**CaGa4O7 (C2/c): dependence of the volume per atom on biaxial strain in the (001) plane**

Target: a volume per atom of 13.14 Å³ (tolerance 0.03 Å³) for CaGa4O7 (C2/c), adjusted through the biaxial strain in the (001) plane. Method: PET-OMAD-S+D3(BJ), UPET. Within this data set, the setting takes the values -2, -1, 0, +1 and +2 % only.

The search starts at +1 %, with a result of 13.45 Å³. Because stretching a crystal usually gives it more volume and the present value is too high, setting 0 % was taken next. It gave 13.30 Å³.

A linear estimate based on the last two runs gives about -1.1 %. Of the available settings, -1 % is closest. It yields 13.13 Å³. The result agrees with the target of 13.14 Å³ within the tolerance, so no further runs were made.